## Finding the biaxial strain in its plane that gives W2TeSe3 (single layer) a chosen mean nearest-neighbour distance

Which biaxial strain in its plane gives W2TeSe3 (single layer) a mean nearest-neighbour distance of 2.59 Å, within 0.01 Å? To find out, we calculate the mean nearest-neighbour distance with Stillinger-Weber in LAMMPS 22 Jul 2025 at several settings. We can carry out runs at 0, +0.8, +1.6 and +3.2 % and at no other settings.

Our first calculation is made at +0.8 %. It gives 2.55 Å. So far the value is too low. Physics gives a clear hint here: stretching a crystal usually moves its atoms apart. Following that hint, we move to +3.2 % and obtain 2.59 Å. The search is finished, since this value is close enough to 2.59 Å. It took two runs.